### Tuning the density of ScGaIn4N6 (P3m1) by biaxial strain in the (0001) plane

The question addressed here is at which biaxial strain in the (0001) plane the density of ScGaIn4N6 (P3m1) comes to 6.34 g/cm³ within 0.01 g/cm³. Calculations with LDA in VASP provide the answer. Runs can be carried out at 0, +0.5, +1 and +1.5 %, and at no other setting.

Starting at 0 %, the calculation returns 6.40 g/cm³. The value obtained so far is too high. Since stretching a crystal usually lowers its density, the next run uses +0.5 %, which gives 6.37 g/cm³. By a linear estimate through the last two points, the target lies at about +1.00 %. The next run therefore uses +1 % and gives 6.34 g/cm³. The target of 6.34 g/cm³ is thereby met within the tolerance, and the search ends after three runs.

The table below collects the runs described above in chronological order.

\begin{tabular}{lr}
\hline
strain (\%) & density (g/cm³) \\
\hline
0 & 6.40 \\
0.5 & 6.37 \\
1 & 6.34 \\
\hline
\end{tabular}